The task is to find, among 13 crystals that contain nitrogen, a crystal with a Debye temperature of 649.4 K, within 20.0 K. The Debye temperature is computed for one candidate after another, using SevenNet-0+D3(BJ) in SevenNet 0.13.0.

The table lists the volume per atom of each candidate. These values come from earlier calculations.

| candidate | volume per atom (Å³) |
|---|---|
| HfSi5N8 (F-43m) | 9.157 |
| Hf5SiN8 (F-43m) | 12.195 |
| SiSnN2O (Cc) | 15.116 |
| Al2GaB3N6 (Cm) | 8.214 |
| SrZnNF (P4/nmm) | 14.023 |
| Al2InN3 (Immm) | 9.795 |
| GaInN2 (P3m1) | 13.582 |
| Sc4AlN5 (C2/m) | 10.613 |
| Zn4Si3GeN8 (P1) | 10.612 |
| YScInN3 (Cmmm) | 12.942 |
| YSc4GaN6 (Cm) | 11.565 |
| HfSiN2O (Cc) | 15.137 |
| AlIn2PN2 (Cm) | 16.927 |

For crystals that contain nitrogen, earlier results link the volume per atom to the Debye temperature. A larger volume per atom mostly comes with a lower Debye temperature. The search follows this trend.

The first candidate is Al2InN3. Its Debye temperature comes out as 701.8 K. That value is too high. A larger volume per atom should help, so we try Zn4Si3GeN8 (10.612 Å³). The result is 659.8 K. This is within the tolerance. So this crystal is the one we were looking for.